# Crystals of three elements: screening by elastic constant C33

The aim is to find, among 11 crystals of three elements, one with an elastic constant C33 of 485 GPa (tolerance 9 GPa). Candidates are calculated one by one using MACE-MPA-0 in MACE 0.3.16. For each candidate, the volume per atom is already known from earlier calculations and is given here.

```
candidate	structure	volume per atom (Å³)
TiMnFe4	P-6m2	12.22
NaAgSe	I4/mmm	32.44
Al3In2N5	R-3m	10.27
NbAl2Ni	I-4m2	14.91
Ba3Ga2O6	I4/mmm	16.08
Mg3Cd4O7	R3m	14.91
CoCu3Pt2	P3m1	13.40
LuSc3O6	R3	12.34
Hf2NiRu	P4/mmm	16.65
Zn2PbS3	P-3m1	19.67
CdHg2Te3	P3m1	36.95
```

Earlier work on crystals of three elements suggests that their volumes per atom and elastic constants C33 mostly move in opposite directions, a larger volume per atom going with a lower elastic constant C33. That guided the selection here.

The search begins with NaAgSe, whose elastic constant C33 comes out at 46 GPa. To bring the value up, a candidate with a smaller volume per atom is needed. Al3In2N5, whose volume per atom is 10.27 Å³, gives 485 GPa. That matches 485 GPa closely enough, so the search stops after two runs.